The search covers 10 crystals that contain sulfur, with the aim of finding a density of 3.84 g/cm³ (tolerance 0.10 g/cm³). Candidates were calculated one after another with PBE in VASP 6.6.1.

Known values of the mean atomic mass for the candidates are as follows.

```json
[
  {"candidate": "MgS", "structure": "Pm-3n", "mean atomic mass (u)": 28.2},
  {"candidate": "ZnCdSe4S2", "structure": "P1", "mean atomic mass (u)": 69.7},
  {"candidate": "Be2S", "structure": "P6/mmm", "mean atomic mass (u)": 16.7},
  {"candidate": "Mo2Se2S", "structure": "P4/mmm", "mean atomic mass (u)": 76.4},
  {"candidate": "MgS", "structure": "Cmmm", "mean atomic mass (u)": 28.2},
  {"candidate": "ZnCd2Te2S", "structure": "Pmm2", "mean atomic mass (u)": 96.2},
  {"candidate": "KAuS2", "structure": "P4/mmm", "mean atomic mass (u)": 75.0},
  {"candidate": "Be3Cd2S", "structure": "P4/mmm", "mean atomic mass (u)": 47.3},
  {"candidate": "MgS5", "structure": "P-62m", "mean atomic mass (u)": 30.8},
  {"candidate": "Zn3SeS2", "structure": "I-4m2", "mean atomic mass (u)": 56.5}
]
```

Among crystals that contain sulfur, a higher mean atomic mass has mostly gone with a higher density in earlier results, and the selection was made accordingly.

The first candidate is MgS (Pm-3n), with a density of 1.65 g/cm³.

The result is too low. The next candidate, ZnCdSe4S2, has a higher mean atomic mass (69.7 u) and gives 3.91 g/cm³.

This crystal is the one sought, and the search ends after two runs.